Which share of Hg replaced by Be gives HgTe (zinc blende) the wanted maximum zone-centre vibration frequency

At which share of Hg replaced by Be does the maximum zone-centre vibration frequency of HgTe (zinc blende) reach 483.5 cm⁻¹, within 20.0 cm⁻¹? We answer this with PBEsol calculations in VASP 6.6.1. The search is limited to the settings 0, 25, 75 and 100 %.

The first run, at 0 %, gives 132.4 cm⁻¹. An extreme setting gives the first value, and that value is too low. The search therefore continues on the one remaining side with 75 %, which returns 475.5 cm⁻¹. The result matches the target of 483.5 cm⁻¹ within the tolerance, and the search stops after two runs.